You wanted to know what biaxial strain in the (0001) plane brings the mean nearest-neighbour distance of GaN (wurtzite) to 1.933 Å, give or take 0.002 Å. I ran SCAN calculations in VASP to find out. We can run at -3, -2, -1 and 0 %, but not at anything in between or beyond those.

A first calculation at -3 % came out at 1.913 Å.

So far the value had come out too low. As stretching a crystal usually moves its atoms apart, the sensible next step was -1 %, and that run gave 1.933 Å.

That falls within the tolerance, so no further runs were needed.